The goal is to find which of 13 crystals of space group P4/mmm has a formation energy of -1.916 eV/atom, within 0.100 eV/atom. The formation energy is calculated with r2SCAN in the unnamed plane-wave code, one candidate at a time. For all candidates, the mean atomic mass is already available. The following table lists it.

| candidate | mean atomic mass (u) |
|---|---|
| Sc2GaCu | 55.80 |
| CsNaNb2O6 | 43.77 |
| TaWSi2Ge2 | 94.37 |
| Ba2NaTa3O10 | 62.53 |
| Ba2HfTiO6 | 59.70 |
| ZnHgS2 | 82.52 |
| Hf3TiN4 | 79.92 |
| Ca2Ni2O5 | 30.84 |
| LiSn2BiO6 | 54.93 |
| YMg2TaO6 | 41.45 |
| Al2Pt9Ge | 156.86 |
| La2YAl3O9 | 39.44 |
| Ti2NbPbO6 | 49.18 |

The choice of candidate follows earlier results. For crystals of space group P4/mmm, the mean atomic mass and the formation energy mostly rise together.

1. The first crystal to be calculated is ZnHgS2. It gives -0.303 eV/atom.
2. This is too high. The next choice is La2YAl3O9, which has a lower mean atomic mass of 39.44 u. Its result is -3.584 eV/atom.
3. From the last two results, a straight line points to a mean atomic mass near 61.34 u. Among those left, Ba2NaTa3O10 has the closest value, 62.53 u. The calculation gives -3.089 eV/atom.
4. The last result is below the target. So I looked for a higher mean atomic mass. Hf3TiN4 has a mean atomic mass of 79.92 u and gives -1.884 eV/atom.

The target of -1.916 eV/atom is met within the tolerance. The search over crystals took four runs.